We look among 10 crystals of space group Imm2 that contain tin for a minimum direct gap of 0.392 eV within 0.090 eV, calculating one candidate after another with PBEsol in GPAW. Each candidate's formation energy, taken from earlier calculations, is listed below.

<table>
<tr><th>candidate</th><th>formation energy (eV/atom)</th></tr>
<tr><td>Mg2SnH2O5</td><td>-1.81</td></tr>
<tr><td>BaTi2SnO6</td><td>-2.76</td></tr>
<tr><td>Si2Ge3Sn</td><td>0.05</td></tr>
<tr><td>Cs2SnI4Br2</td><td>-1.24</td></tr>
<tr><td>Si3Ge2Sn</td><td>0.09</td></tr>
<tr><td>Sn2SeS3</td><td>-0.42</td></tr>
<tr><td>Hf2SiSnO8</td><td>-2.76</td></tr>
<tr><td>Sn2Pb4Sb2O13</td><td>-1.51</td></tr>
<tr><td>Si2Ge3SnN8</td><td>-0.39</td></tr>
<tr><td>Si7Sn3</td><td>0.11</td></tr>
</table>

The choice is guided by earlier results for crystals of space group Imm2 that contain tin: a higher formation energy mostly means a smaller minimum direct gap. Start with Sn2SeS3: 0.599 eV. To come down, the search turns to a higher formation energy: Si2Ge3Sn (formation energy 0.05 eV/atom) yields 0.525 eV. The result is too high. Si7Sn3, with the higher formation energy of 0.11 eV/atom, follows and gives 0.341 eV. This is the crystal sought. The search took three runs.